This search looks among 11 films that contain silicon for one whose ionisation energy equals 8.09 eV, within 0.10 eV. Candidates are calculated one after the other with r2SCAN in VASP 6.6.1. For each candidate, the mean nearest-neighbour distance is already known from previous calculations and is listed below.

| candidate | crystal structure | film | mean nearest-neighbour distance (Å) |
|---|---|---|---|
| TiSiO4(010) | Cmmm | 6.3 Å | 1.78 |
| SnSiO4(010) | Cmmm | 16.1 Å | 1.84 |
| Si6GeC(010) | Cm | 7.3 Å | 2.10 |
| Rb2SiF6(110) | Fm-3m | 11.9 Å | 1.97 |
| SiO2(010) | Cc | 8.7 Å | 1.57 |
| Ti2PdPtSi2(100) | Pmn2_1 | 3.8 Å | 2.49 |
| SiGe2C(11-20) | P3m1 | 7.1 Å | 2.05 |
| ZnSiN2(11-20) | P3m1 | 9.1 Å | 1.76 |
| Si2Ge2SnC(11-20) | P3m1 | 7.6 Å | 2.16 |
| ZnSiO3(11-20) | R3m | 9.4 Å | 1.74 |
| ZrSiO4(110) | I4_1/amd | 4.7 Å | 1.72 |

For films that contain silicon, earlier results indicate that the ionisation energy is mostly lower where the mean nearest-neighbour distance is larger. The search uses this to decide which candidate to try.

For the first candidate, Ti2PdPtSi2(100), the calculation gives 4.57 eV. The last result falls short of the target, so SnSiO4(010) is calculated next, with a smaller mean nearest-neighbour distance of 1.84 Å. It gives 7.42 eV. By a straight line through the two latest results, the target lies near a mean nearest-neighbour distance of 1.69 Å. So next is ZrSiO4(110), at 1.72 Å: 8.09 eV. That meets the target of 8.09 eV within the tolerance, and the search stops after three runs.